The goal is to find, among 8 crystals with the Heusler structure that contain nickel, one with a minimum optical phonon frequency of 177 cm⁻¹ to within 2 cm⁻¹. We compute the minimum optical phonon frequency candidate by candidate, using PBEsol in VASP 6.6.1. Here is the mean nearest-neighbour distance for every candidate, taken from earlier calculations:

| candidate | mean nearest-neighbour distance (Å) |
|---|---|
| ZrGaNi2 | 2.612 |
| ZrTiNi2 | 2.663 |
| MnAlNi2 | 2.474 |
| Co2NiSn | 2.531 |
| Ni2AgSn | 2.636 |
| NbAlNi2 | 2.565 |
| ZnNi2Ge | 2.480 |
| TiNi2Pt | 2.543 |

Earlier results for crystals with the Heusler structure that contain nickel show that those with a larger mean nearest-neighbour distance mostly have a lower minimum optical phonon frequency, so we use that to choose.

Starting with ZrGaNi2, we get a minimum optical phonon frequency of 102 cm⁻¹.

Below the target. Next is ZnNi2Ge, whose mean nearest-neighbour distance is smaller at 2.480 Å, giving 149 cm⁻¹.

The result lies below the target. The next candidate therefore has a smaller mean nearest-neighbour distance, namely MnAlNi2 at 2.474 Å, and gives 176 cm⁻¹.

This is the crystal that meets 177 cm⁻¹, and we stop.